Using PET-OMAD-S in UPET 0.3.1, we looked for the thickness of a film with (001) faces at which the mean nearest-neighbour distance of RuS2 (Pnnm) comes to 2.2411 Å, allowing a deviation of 0.0030 Å. Calculations are available only at 3.6, 9, 14.4 and 19.8 Å, so the answer is limited to these settings.

At 14.4 Å, the starting point, the result is 2.2306 Å. Since the value is too low and one run cannot tell which way to go, we checked 3.6 Å as well and found 2.1800 Å. The value moved away from the target, and the next run was therefore at 19.8 Å, on the opposite side. It gives 2.2395 Å. The target, 2.2411 Å, is thus reached within the tolerance after three runs, and the search ends.

For reference, the runs just described are summarised below in the order in which they were performed.

| thickness (Å) | mean nearest-neighbour distance (Å) |
|---|---|
| 14.4 | 2.2306 |
| 3.6 | 2.1800 |
| 19.8 | 2.2395 |